Which biaxial strain in the (100) plane brings the in-plane stress of TiAl (P4/mmm) to −5.3 GPa, within 0.5 GPa? PBEsol calculations in VASP 6.6.1 give the answer. The only available settings are -2.4, -1.2, +1.2 and +2.4 %.

The search starts at +1.2 %, which gives 2.8 GPa.

Because more stretching needs more tensile stress, a value that is too high points to −1.2 % as the next setting. It gives −2.8 GPa.

Drawing a straight line through the last two results puts the target near −2.3 %. The closest available setting is −2.4 %, which gives −5.3 GPa.

The result is within tolerance, which ends the search after three runs.